To determine the strain along [100] under uniaxial stress at which TiNbO4 (Cmmm) attains a density of 5.19 g/cm³, within 0.01 g/cm³, a series of PET-MAD-S 1.6 calculations was carried out in UPET 0.3.1. Calculations are available only at -2.25, -1.5, -0.75 and 0 %, so the search is confined to these settings.

The value obtained at −1.5 %, the starting point, is 5.16 g/cm³.

Because stretching a crystal usually lowers its density, a result that is too low points to the side of the range where −2.25 % lies, and the run at that setting gave 5.19 g/cm³. This is close enough to the target of 5.19 g/cm³, and the search ended after two runs.